Mean nearest-neighbour distance of AlN (rock salt) versus biaxial strain in the (001) plane: search for a target value

Target: a mean nearest-neighbour distance of 2.0363 Å for AlN (rock salt), within 0.0040 Å. The biaxial strain in the (001) plane is varied, and each run is calculated with MEAM in LAMMPS 22 Jul 2025. Only the settings -3, -2, -1 and 0 % are accessible to the calculations.

The first run, at -3 %, gives 1.9842 Å.
As the value is too low and stretching a crystal usually moves its atoms apart, the next run uses -2 %. The result is 2.0047 Å.
By linear estimate from the last two runs, the target lies at about -0.5 %. The run at 0 %, the nearest setting available, gives 2.0456 Å.
The target lies between the results at -2 % and 0 %, so -1 % is tried next. It gives 2.0251 Å.
None of the available settings meets the target. The results for -1 % and 0 %, which are neighbours, enclose 2.0363 Å but both lie outside the tolerance. Of the two, 0 % is closer, with 2.0456 Å. Linear interpolation gives an estimate of about -0.5 %.